The formation energy of 11 crystals that contain bismuth is not yet known. One with -2.08 eV/atom, within 0.10 eV/atom, is wanted. They are calculated one at a time with PBEsol in VASP 6.6.1.

For all candidates the mean atomic mass is known in advance.

| candidate | structure | mean atomic mass (u) |
|---|---|---|
| Sr2Pd4BiAsP2 | Amm2 | 94.68 |
| LiTi2BiO6 | R3 | 40.76 |
| AuBiO2 | P3m1 | 109.49 |
| ScAl2BiO6 | P4_2/mcm | 40.39 |
| InNi3Bi | P-6m2 | 99.98 |
| BiPO4 | P2_1/c | 50.66 |
| LuBiO4 | I4_1/a | 74.66 |
| Cs2LiBiBr6 | P4/mmm | 96.12 |
| Ge4Bi3SbTe10 | Pm | 128.62 |
| Al2AuBi2 | C2/c | 133.78 |
| CaRuPbBiO6 | F-43m | 65.33 |

For crystals that contain bismuth, earlier results link mean atomic mass and formation energy. A higher mean atomic mass usually comes with a higher formation energy. The next candidate is chosen on this basis.

First comes AuBiO2, with a formation energy of -0.36 eV/atom. That is too high. The next candidate has a lower mean atomic mass. It is BiPO4, at 50.66 u, and it gives -2.04 eV/atom. This crystal matches the target. The search ends after two runs.